# Finding a crystal with a set maximum zone-centre phonon frequency without LO shift among crystals of space group P4mm

We are looking among 11 crystals of space group P4mm for one with a maximum zone-centre phonon frequency without LO shift of 691 cm⁻¹, to within 30 cm⁻¹. Each candidate is calculated separately with SevenNet-l3i5 in SevenNet 0.13.0.

The table below lists the mean atomic mass of each candidate, which is already known.

| candidate | mean atomic mass (u) |
|---|---|
| CaSn2PbO6 | 58 |
| CdFeCoPb | 109 |
| Ti3NbCN3 | 36 |
| TaNb2PO10 | 40 |
| TaNb2AsO10 | 43 |
| MnFeNi3Pt3 | 109 |
| Cu8Sb3As | 79 |
| Al3NiIrRu | 72 |
| TaNb2SbO10 | 46 |
| Zr3Ti3In2C2 | 67 |
| TaNb2Ru2W | 125 |

Earlier results tell us that for crystals of space group P4mm, the maximum zone-centre phonon frequency without LO shift is mostly lower when the mean atomic mass is higher. That guides the choice here.

We start with Zr3Ti3In2C2, which gives 567 cm⁻¹.

To bring the value up we choose a lower mean atomic mass: CaSn2PbO6 has 58 u and gives 677 cm⁻¹.

That is close enough to 691 cm⁻¹, and this crystal is the one we were after.